**Search for a prescribed band gap on the k-point mesh among crystals of space group C222_1**

Using VASP with PBE+U, we screen 11 crystals of space group C222_1 one by one for a band gap on the k-point mesh of 0.7 eV within 0.1 eV. Zero stands for any gap under 0.1 eV. The formation energy of each candidate is known from earlier calculations, as listed below.

\begin{tabular}{lr}
\hline
candidate & formation energy (eV/atom) \\
\hline
Rb2CoGe2O6 & -2.022 \\
Lu3VO7 & -3.580 \\
Li2Ni2SbO6 & -1.724 \\
Na7GdIn4 & -0.091 \\
Rb2FeGe2O6 & -2.051 \\
Rb3NaV2O7 & -2.369 \\
Mn2Si2Pb2O9 & -2.296 \\
Mn2BeGeO4 & -1.958 \\
K2NiSn2O6 & -1.731 \\
Cs2NiGe2O6 & -1.950 \\
K2FeSi2O6 & -2.683 \\
\hline
\end{tabular}

For crystals of space group C222_1, earlier results link a higher formation energy mostly to a smaller band gap on the k-point mesh. This guides the selection.

For K2FeSi2O6, the first candidate, the band gap on the k-point mesh is 2.7 eV.

Too high. A higher formation energy is needed, so K2NiSn2O6 (formation energy -1.731 eV/atom) is calculated, giving 1.5 eV.

This is too high, so a crystal with a higher formation energy follows: Li2Ni2SbO6 (-1.724 eV/atom), giving 0.7 eV.

Li2Ni2SbO6 satisfies the target of 0.7 eV, giving 0.7 eV.